We sought the strain along [001] under uniaxial stress at which the density of Ba2TiSnO6 (P4/mmm) reached 6.579 g/cm³ to within 0.006 g/cm³, using rigid-ion Morse calculations in LAMMPS. Only the settings 0, +1, +2 and +3 % were accessible to the calculations.

The search began at 0 %, with a result of 6.650 g/cm³.

The value was too high. Since stretching a crystal usually lowers its density, the next run used +2 %, which gave 6.597 g/cm³.

A straight line through the last two runs reached the target at about +2.7 %. The nearest available setting was +3 %, which gave 6.569 g/cm³.

Between the neighbouring settings +2 % and +3 % the result passed the target of 6.579 g/cm³, but both values were outside the tolerance. We therefore recorded +3 %, whose value of 6.569 g/cm³ was closest, and noted that a straight line between the two results reached the target at about +2.6 %.